## Which biaxial strain in the (001) plane gives the target density in Cd6Te3Se2S (Cm)

For Cd6Te3Se2S (Cm), the density is to be brought to 5.39 g/cm³ within 0.01 g/cm³ by choosing the biaxial strain in the (001) plane. Runs use PBE in VASP. The choice is restricted to -2.25, -1.5, -0.75 and 0 %.

The search begins at 0 %, which gives 5.35 g/cm³. So far the result is too low. It is known that stretching a crystal usually lowers its density. The search therefore moves to -1.5 %, which gives 5.42 g/cm³.

The last two runs, joined by a straight line, point to about -0.86 %. The run is made at -0.75 %, the nearest setting, and gives 5.39 g/cm³. That meets the target of 5.39 g/cm³ within the tolerance, so no further runs are needed.

Table of runs, in order of calculation.

| strain (%) | density (g/cm³) |
|---|---|
| 0 | 5.35 |
| -1.5 | 5.42 |
| -0.75 | 5.39 |